The question was what share of As replaced by P brings the density of AlGa3In2As6 (C2) to 4.13 g/cm³, give or take 0.05 g/cm³. I searched for the answer with PET-MAD-S 1.6+D3(BJ) in UPET. Runs are possible only at 0, 16.7, 50, 83.3 and 100 %.

I began with 0 %, which gave 5.24 g/cm³. The value from my first run was too high, and that run had used the last setting available in that direction. That left one side only, so I tried 16.7 % and got 5.08 g/cm³. Still not far enough, so I pushed on to 50 %, which gave 4.74 g/cm³. That moved toward the target, though not enough. I continued to 100 % and got 4.16 g/cm³. This is close enough to 4.13 g/cm³, and the search ended with that run.